**Finding the strain along [110] under uniaxial stress at which SrTi2PbO6 (P4mm) attains a chosen mean nearest-neighbour distance**

I sought the strain along [110] under uniaxial stress at which the mean nearest-neighbour distance of SrTi2PbO6 (P4mm) reaches 2.027 Å within 0.003 Å, using PBE calculations in ABINIT. Calculations can be carried out only at the following settings: -3, -1.5, 0, +1.5 and +3 %.

I began at 0 % and obtained 2.043 Å. The value obtained so far was too high. Since stretching a crystal usually moves its atoms apart, I chose -3 % as the next setting, which gave 2.003 Å. From a linear estimate through the last two points, the target should lie at roughly -1.2 %. I chose -1.5 % as the nearest available setting, which gave 2.028 Å. This lies within the tolerance around the target of 2.027 Å, so I ended the search after three runs.